Among 14 crystals of space group Imm2, we want one whose maximum zone-centre phonon frequency without LO shift comes to 319.9 cm⁻¹, within 10.0 cm⁻¹. The calculations use PET-OMat-S in UPET, one candidate at a time. Here is the bulk modulus for each candidate, as found in earlier calculations:

| candidate | bulk modulus (GPa) |
|---|---|
| Cd2HgSeS2 | 48.76 |
| Al2GaSbP2 | 65.95 |
| Ta2SeC | 206.28 |
| InB2Sb3 | 66.48 |
| YZnCu | 69.40 |
| Hg5TeSe2S2 | 41.61 |
| TaNb2P3 | 189.75 |
| GeSn3C2 | 81.44 |
| Ga2InSb3 | 41.43 |
| ZrHf2CN2 | 238.43 |
| Si4GeSn5 | 50.29 |
| AlIn4Sb4As | 40.92 |
| AlCo2Cu2 | 154.46 |
| VNiPd | 189.95 |

We can use a trend seen in earlier results for crystals of space group Imm2. Those with a higher bulk modulus mostly have a higher maximum zone-centre phonon frequency without LO shift, which tells us where to look.

For TaNb2P3, the first one we try, the maximum zone-centre phonon frequency without LO shift is 386.4 cm⁻¹. We are above the target, which points to a lower bulk modulus. The next candidate is AlCo2Cu2, with a bulk modulus of 154.46 GPa, and it gives 316.1 cm⁻¹. This crystal matches the target of 319.9 cm⁻¹, so we are done after two runs.